Among 9 point defects in crystals that contain gallium, we look for one with a change in volume per atom of -6.2 %, within 0.1 %. The change in volume per atom is calculated for one candidate at a time with rVV10 in the unnamed code.

The starting point is the distance to the site's neighbours of each candidate, which earlier calculations have already supplied:

```
candidate     crystal structure                      defect  mean distance to neighbours (Å)
GaGe2SbTe5                 P3m1  Pb-doped, cell of 36 atoms                             3.22
Ga2GeSb2Te7                P3m1  Sn-doped, cell of 48 atoms                             3.09
GaIn3Se3S                  P3m1  Si-doped, cell of 32 atoms                             2.49
GaS                    P6_3/mmc                       25% C                             2.24
AlGa7Se5S3                 P3m1  In-doped, cell of 48 atoms                             2.59
Ga3InTeS3                  P3m1  Pb-doped, cell of 32 atoms                             2.98
GaGe2SbTe4Se               P3m1  Si-doped, cell of 36 atoms                             3.02
Al2GaTe3                   C2/m  Cd-doped, cell of 36 atoms                             2.85
AlGa5In2Se8                P3m1  Si-doped, cell of 64 atoms                             2.44
```

Earlier results for point defects in crystals that contain gallium show that those with a larger distance to the site's neighbours mostly have a larger change in volume per atom as well. This trend guides the choice among the candidates.

The first candidate is Cd-doped Al2GaTe3, whose change in volume per atom comes out at 0.2 %.

To bring the value down toward the target, we take GaS with 25% C, with a smaller distance to the site's neighbours of 2.24 Å. Its result is -6.2 %.

That result lies within the tolerance, which makes this crystal the one being sought. The search ends after two runs.